Adjusting share of Se replaced by S to reach a set lattice parameter a in CdSe (wurtzite)

The aim was to find the share of Se replaced by S at which the lattice parameter a of CdSe (wurtzite) reached 4.197 Å, within 0.008 Å. Calculations with Stillinger-Weber in LAMMPS were used to answer this. The workflow allowed runs at 0, 16.7, 50, 83.3 and 100 % and at no other settings.

At 83.3 %, the first run gave 4.151 Å. The result was too low. With only one point, the direction was unknown, so 50 % was tried next, and it gave 4.202 Å.

This value was accepted as within the tolerance, which ended the search. Between the runs made, the value of exactly 4.197 Å corresponded to about 53.3 %.